Screening crystals that contain zinc by minimum direct gap

Calculations with PBEsol in ABINIT 10.8.3 search 14 crystals that contain zinc for a minimum direct gap of 0.73 eV, within 0.10 eV, one candidate at a time. The known mean atomic mass of the candidates is collected in the following table.

```
candidate	mean atomic mass (u)
Ba2ZnMoO6 (Fm-3m)	53
HfZnO3 (R32)	58
Zn2GaIn3O8 (R-3m)	48
ZnGeAs2 (I-42d)	72
ZnS (zinc blende)	49
ZnS (P6_222)	49
ZnHgS2 (R3m)	83
Zn2HgSe2S (I-4m2)	87
ZnCdSe2 (R3m)	84
ZnGeN2 (Pna2_1)	42
CaZnC2O6 (R-3)	23
MgZn3O4 (P-43m)	36
Zn2Cd2SeS3 (P3m1)	66
Zn3HgSe2S2 (P3m1)	77
```

The choice follows a trend from earlier results for crystals that contain zinc: those with a higher mean atomic mass mostly have a smaller minimum direct gap. For the first candidate, ZnHgS2, the calculation gives 0.35 eV. Since the value is too low, the search moves to Zn3HgSe2S2, whose mean atomic mass is lower at 77 u. Its result is 0.69 eV. The search therefore ends with this crystal, after two runs.